## Density of SiC (zinc blende) as a function of pressure

At which pressure does the density of SiC (zinc blende) reach 3.53 g/cm³, within 0.01 g/cm³? PET-MAD-S 1.6+D3(BJ) calculations in UPET answer this. The entries for this crystal cover 0, 5, 10 and 20 GPa and no other settings.

A first calculation at 10 GPa yields 3.40 g/cm³. The last result is too low. As pressure raises the density, the next candidate is 20 GPa, whose run gives 3.53 g/cm³. This value is close enough to 3.53 g/cm³, so no further runs are needed. Total: two runs.